Here is how I searched 12 crystals that contain tin for an effective electron mass of 0.484 mₑ, within 0.020 mₑ. The runs used LDA in GPAW 26.7.0, one candidate at a time. The structures were relaxed with r2SCAN before these calculations.

Below is what earlier calculations give for the band gap of each candidate.

<table>
<tr><th>candidate</th><th>band gap (eV)</th></tr>
<tr><td>Cd4SiSnO8 (P2/m)</td><td>0.578</td></tr>
<tr><td>K2SnCl6 (P2_1/c)</td><td>2.586</td></tr>
<tr><td>CdSnS2 (P-4m2)</td><td>0.487</td></tr>
<tr><td>SnSiO4 (P-42_1m)</td><td>2.068</td></tr>
<tr><td>Zn2SiSnO6 (R3)</td><td>2.108</td></tr>
<tr><td>Mg2SiSnO6 (Cm)</td><td>2.110</td></tr>
<tr><td>SnSiO4 (F-43m)</td><td>2.862</td></tr>
<tr><td>GeSn2Te2Se (P3m1)</td><td>0.400</td></tr>
<tr><td>HfSnO4 (Pmma)</td><td>2.841</td></tr>
<tr><td>ZrSnO4 (C2)</td><td>2.555</td></tr>
<tr><td>MgSn2TeO6 (Fm-3m)</td><td>2.063</td></tr>
<tr><td>Hf2TiSnPb4O12 (I4mm)</td><td>2.314</td></tr>
</table>

Among crystals that contain tin, a larger band gap mostly goes with a larger effective electron mass. That guides the choice here. The first run was for HfSnO4. It gave an effective electron mass of 0.778 mₑ. That is too high, so I picked a crystal with a smaller band gap: MgSn2TeO6, at 2.063 eV. It gave 0.477 mₑ. That matches 0.484 mₑ within the tolerance. This is the one. It took two runs.